The aim is to find, among 12 crystals that contain selenium, one with a band gap of 0.421 eV (tolerance 0.090 eV). Each candidate is calculated in turn with PBE in Quantum ESPRESSO.

Earlier calculations give the following formation energies for the candidates:

| candidate | structure | formation energy (eV/atom) |
|---|---|---|
| Lu4ZrSe4O4 | C2/m | -2.714 |
| Cd8Te3Se5 | Cm | -0.557 |
| SnPb4SeS4 | I4mm | -0.525 |
| Hg4SnTeSe4 | R3m | -0.119 |
| Ge2SeS | R-3m | -0.208 |
| Li4SeS | R-3m | -1.309 |
| Ge7Se5S2 | R-3m | -0.210 |
| CdHgSeS | R3m | -0.396 |
| Zr2HfTiSe8 | Amm2 | -1.168 |
| Be4CdSe5 | I-4m2 | -0.714 |
| Nb2ZnSe6 | P4_2/mnm | -0.493 |
| ZrPbSeO2 | P4/mmm | -1.837 |

In crystals that contain selenium, the formation energy and band gap have mostly moved in opposite directions in earlier results: a higher formation energy, a smaller band gap. That is used to pick the next candidate.

CdHgSeS first: 0.000 eV.

Below target, so the next candidate has a lower formation energy: Be4CdSe5 at -0.714 eV/atom. It gives 2.258 eV.

From a straight-line estimate the target should lie at a formation energy of about -0.455 eV/atom. Next is Nb2ZnSe6 (-0.493 eV/atom), giving 0.000 eV.

Linear estimate from the last two points: formation energy about -0.534 eV/atom. Nearest candidate left: SnPb4SeS4 at -0.525 eV/atom. Result: 0.387 eV.

This crystal meets the target within the tolerance. Total: four runs.